The aim is to find, among 9 crystals of space group P3m1, a crystal whose Sommerfeld coefficient is 0.83 mJ/(K²·mol of atoms) to within 0.03 mJ/(K²·mol of atoms). The Sommerfeld coefficient was computed with PBEsol+DMFT in w2dynamics, one candidate at a time. Before these calculations, the structures were relaxed with a different method, PBEsol. The DMFT results are for the paramagnetic state at 600 K. Earlier calculations give the maximum instantaneous d-shell moment of every candidate. These values are collected in the table below.

```json
[
  {"candidate": "AuPd2Sn", "max. instantaneous moment of a d shell (μB)": 0.64},
  {"candidate": "NbAlN2", "max. instantaneous moment of a d shell (μB)": 1.64},
  {"candidate": "VW3N4", "max. instantaneous moment of a d shell (μB)": 1.74},
  {"candidate": "VW3CN3", "max. instantaneous moment of a d shell (μB)": 1.72},
  {"candidate": "WMoSi2C4", "max. instantaneous moment of a d shell (μB)": 1.72},
  {"candidate": "Nb3VCN3", "max. instantaneous moment of a d shell (μB)": 1.73},
  {"candidate": "WMoN2", "max. instantaneous moment of a d shell (μB)": 1.75},
  {"candidate": "Ta3NbN2", "max. instantaneous moment of a d shell (μB)": 1.68},
  {"candidate": "Ta3MoN2", "max. instantaneous moment of a d shell (μB)": 1.77}
]
```

For crystals of space group P3m1, earlier results indicate that the Sommerfeld coefficient is mostly larger where the maximum instantaneous d-shell moment is larger. The choice of candidates follows this trend.

A first calculation for Ta3MoN2 gives 1.32 mJ/(K²·mol of atoms).

The value lies above the target. A crystal with a smaller maximum instantaneous d-shell moment is therefore next: Ta3NbN2, whose maximum instantaneous d-shell moment is 1.68 μB. It gives 0.82 mJ/(K²·mol of atoms).

This crystal satisfies the target of 0.83 mJ/(K²·mol of atoms), which ends the search.